### Screening crystals of three elements for a chosen band gap

The question is which of 14 crystals of three elements has a band gap of 3.2 eV, within 0.2 eV. The band gap is calculated for one candidate at a time with HSE06 in VASP. These calculations start from structures that had already been relaxed with PBEsol. The mean atomic mass is already known for every candidate and is listed below.

```
candidate     structure  mean atomic mass (u)
YAl3N4            Pm-3m                    28
Al3SbAs2          I-4m2                    59
GdInO3             P3m1                    64
ZnWSe4          P-42_1m                    94
CaBe2P2           P-3m1                    24
NaLiSe     half-Heusler                    36
ZnCr2Se4         spinel                    69
TiMoTe4          P4/mmm                   109
GaAgTe2           I-42d                   108
Hf3SiO8            Immm                    58
Ba2TiO4          I4/mmm                    55
TiSi3O8              P3                    22
InMo3Se3         P6_3/m                    91
CaInAs              R3m                    77
```

For crystals of three elements, earlier results show that the band gap is mostly smaller where the mean atomic mass is higher, so the search follows that trend.

Hf3SiO8 was calculated first and gives a band gap of 4.4 eV. That is too high, so the next candidate should have a mean atomic mass that is higher: CaInAs, with 77 u. It gives 0.0 eV. A straight line through the last two results puts the target at a mean atomic mass of about 63 u. Of the remaining candidates, GdInO3 comes closest at 64 u, and it gives 3.2 eV. This is the crystal we were looking for, so the search stops here.